Step by step: screening films that contain oxygen for their band gap

Our question: among 13 films that contain oxygen, which one has a band gap of 1.669 eV, to within 0.100 eV? Each candidate is calculated separately with PBEsol in VASP.

The table below lists the mean nearest-neighbour distance of each candidate, taken from earlier calculations.

| candidate | crystal structure | film | mean nearest-neighbour distance (Å) |
|---|---|---|---|
| Sr2InPO6(110) | Fm-3m | 10.9 Å | 1.9345 |
| Hf3SnO8(001) | Immm | 3.4 Å | 2.0327 |
| Li2SiO3(110) | Cmc2_1 | 9.3 Å | 1.7023 |
| La2BiO2(101) | I4/mmm | 3.9 Å | 2.4665 |
| Hf3S2O4(100) | – | 8 Å, S at the surface | 2.1073 |
| Hf3TiO8(001) | Immm | 10.1 Å | 1.9705 |
| TaAlO4(001) | P2/c | 4.9 Å | 1.8331 |
| Zn2SiO4(110) | I-42d | 5.0 Å | 1.7043 |
| MgZn2O3(100) | C2 | 14.5 Å | 1.9416 |
| NbGaO4(010) | Cmmm | 6.7 Å | 1.9244 |
| GeO2(101) | rutile | 9.7 Å | 1.8155 |
| SnO2(001) | Pbcn | 10.5 Å | 2.0250 |
| Ta2O5(100) | Pmmn | 9.6 Å | 1.9159 |

Among films that contain oxygen, earlier results show that the band gap is mostly smaller when the mean nearest-neighbour distance is larger. This guides our choice of candidate.

To begin, we take TaAlO4(001), which gives 2.684 eV. Too high. The next candidate should have a larger mean nearest-neighbour distance, so we take Hf3TiO8(001), at 1.9705 Å, and get 1.520 eV. A linear estimate from the last two results suggests a mean nearest-neighbour distance of about 1.9529 Å. Among the crystals still left, MgZn2O3(100) is nearest, at 1.9416 Å. Its result is 1.573 eV. This crystal matches the target closely enough, and the search is complete.